The aim was to find the pressure that brings the mean nearest-neighbour distance of SnPb3 (P3m1) to 2.9048 Å, within 0.0020 Å. The calculations used LDA in VASP. Calculations are available only at 0, 0.5, 1 and 1.5 GPa.

A first calculation at 1.5 GPa yielded 2.8681 Å. So far the result is too low. It is known that pressure usually brings the atoms closer together. The search therefore moves to 0.5 GPa. There the value is 2.8914 Å.

From the last two runs, a linear estimate puts the target at about −0.08 GPa. The run at the nearest setting, 0 GPa, yielded 2.9045 Å. This meets the tolerance. In total, the search required three runs.